Dependence of the density of CdS (wurtzite) on share of Cd replaced by Mg

At which share of Cd replaced by Mg does CdS (wurtzite) attain a density of 4.826 g/cm³, within 0.100 g/cm³? The question was addressed by a series of PBEsol calculations in VASP. Of all conceivable settings, runs are possible only at 0, 16.7, 66.7, 83.3 and 100 %.

An initial calculation at 66.7 % resulted in 3.063 g/cm³.

As the result lies below the target and the trend is not yet known, a second point was calculated at 0 %, with the result 4.834 g/cm³.

The target of 4.826 g/cm³ is thereby met within the tolerance, and the search was stopped.